The question addressed here is which of 13 crystals of three elements reaches a mean nearest-neighbour distance of 2.3425 Å, allowing a deviation of 0.0400 Å. Candidates were calculated singly with LDA in VASP 6.6.1.

The known mean atomic masses of the candidates are as follows.

```
candidate	mean atomic mass (u)
Mn2FePt3 (Cmmm)	125
GaCuO2 (R-3m)	41
NaLuS2 (R-3m)	66
ZrSnS4 (Imma)	56
Ga4AsP3 (P-4m2)	56
Ti3GeO8 (P312)	29
MnCdO2 (P3m1)	50
AuPdSn2 (P-3m1)	135
SnSiO4 (P-3m1)	35
ZrNi2Sb (P6_3/mmc)	83
NbVO4 (P-6m2)	35
Ta3WC4 (C2/m)	97
MgMn2Se4 (spinel)	64
```

Within crystals of three elements, the mean atomic mass and the mean nearest-neighbour distance have mostly risen together in earlier results, those with a higher mean atomic mass having a larger mean nearest-neighbour distance. The next candidate is chosen accordingly.

Starting with NaLuS2, the result is 2.6862 Å. As the result exceeds the target, the search moves to a lower mean atomic mass. The next candidate, SnSiO4 (35 u), yields 1.7235 Å. The value lies below the target. MgMn2Se4, whose mean atomic mass is higher at 64 u, is therefore calculated next and gives 2.4405 Å. To lower the result, a candidate with a lower mean atomic mass is needed. Ga4AsP3, at 56 u, gives 2.3518 Å. This crystal meets the target within the tolerance and is the one sought.